## Debye temperature among crystals of three elements

To find which of 12 crystals of three elements came to a Debye temperature of 202.92 K, within 20.00 K, candidates were calculated singly in UPET with PET-OMat-S.

Below, the already known mean atomic mass is listed for every candidate.

| candidate | structure | mean atomic mass (u) |
|---|---|---|
| Zr2BC | P-3m1 | 51.3 |
| Li5BrCl4 | R-3m | 25.6 |
| HfNb3N4 | C2/c | 64.2 |
| HfNb3N4 | C2/m | 64.2 |
| TiTaO4 | Pnc2 | 48.8 |
| Zn2TeSe | P-4m2 | 84.3 |
| LuSc3Os8 | P3m1 | 152.6 |
| ScNbGa2 | P4/mmm | 69.3 |
| Pt2NCl | P-4m2 | 109.9 |
| YSc4N5 | C2/m | 33.9 |
| AlCu2Mo3 | P4/mmm | 73.7 |
| Zn3Ga2Ag3 | Pmm2 | 82.4 |

Earlier results for crystals of three elements showed that those with a higher mean atomic mass mostly had a lower Debye temperature, and this guided the choice of candidates. The first candidate was TiTaO4, whose Debye temperature came out as 484.27 K. Too high. The search moved to a higher mean atomic mass and chose Pt2NCl, at 109.9 u, which gave 192.32 K. This was the crystal sought, and the search ended after two runs.